### A wanted ionisation energy among films with (100) faces

I look for an ionisation energy of 6.79 eV, within 0.10 eV, among 13 films with (100) faces. Each candidate is calculated separately with PBE in VASP 6.6.1. The band gap of every candidate is already known from earlier calculations. I list them here.

| candidate | crystal structure | film | band gap (eV) |
|---|---|---|---|
| GaInO3(100) | C2/m | 19.4 Å | 1.53 |
| LiMnAsO4(100) | I-4 | 12.4 Å | 1.47 |
| Pb3TeSe2(100) | Immm | 6.4 Å | 1.23 |
| ScPO4(100) | I-4 | 8.6 Å | 2.57 |
| Si3Ge2Sn(100) | Imm2 | 4.1 Å, H-capped | 1.52 |
| LaNbSi2O8(100) | I-4m2 | 10.4 Å | 2.37 |
| Al5AsP4(100) | I-4 | 8.8 Å | 0.62 |
| Ga4In2SbAsP4(100) | – | 8 Å, Sb at the surface | 1.15 |
| Y2ScInN4(100) | I4/mmm | 4.8 Å | 0.44 |
| BaFe2P2O8(100) | P-1 | 8.1 Å | 0.40 |
| KLaPdO3(100) | C2/m | 6.5 Å | 0.35 |
| ZrO2(100) | P4_2/mnm | 7.4 Å | 3.50 |
| Al2BN3(100) | Cmc2_1 | 8.9 Å | 2.73 |

My choice follows earlier results for films with (100) faces, in which the ionisation energy is mostly higher where the band gap is larger.

I begin with Ga4In2SbAsP4(100) and get an ionisation energy of 4.95 eV. Below target. The next choice is ScPO4(100), with a larger band gap of 2.57 eV, giving 6.78 eV. This crystal meets the target. Done after two runs.